# Screening crystals of three elements for a given minimum direct gap

A minimum direct gap of 1.83 eV, within 0.06 eV, is the target. The 12 candidates are crystals of three elements, and each is calculated individually with RPBE+D3 in PySCF 2.15.1. The structures were not relaxed at the level used here. They were relaxed beforehand with PBEsol.

For all candidates, the mean atomic mass is known in advance. It is listed in the following table.

```
candidate,mean atomic mass (u)
InAlSb2 (R3m),96.33
Ga2CS (R3m),45.88
Sr3AsCl3 (Pm-3m),63.45
AlBN2 (P-4m2),16.45
Ga2AsP (P-4m2),61.34
InAlN2 (P3m1),42.45
InAlSb2 (P-4m2),96.33
In4AsP3 (Cm),78.39
Sr3NCl3 (Pm-3m),54.75
InAlSb2 (F-43m),96.33
In2AsP (P-4m2),83.88
Al4AsP3 (Cm),34.47
```

Among crystals of three elements, a higher mean atomic mass mostly goes with a smaller minimum direct gap, as earlier results show. The search uses this to choose the next candidate.

Beginning with InAlSb2 (F-43m), the calculated minimum direct gap is 0.58 eV. Being below the target, this calls for a candidate with a lower mean atomic mass. Sr3NCl3, at 54.75 u, gives 1.48 eV. A straight line through the last two points indicates a mean atomic mass of about 38.58 u, and InAlN2, whose mean atomic mass of 42.45 u is the nearest among the rest, returns 1.09 eV. With InAlN2, the search moved away from the target despite the rule of thumb. The mean atomic mass is only part of the picture. A result that is too low calls for a lower mean atomic mass. The candidate AlBN2 has 16.45 u. It yields 3.13 eV. Line through the last two results: mean atomic mass ≈ 33.02 u. Nearest candidate left is Al4AsP3 at 34.47 u. It gives 1.85 eV. The search concludes with Al4AsP3. Its result of 1.85 eV meets the target of 1.83 eV.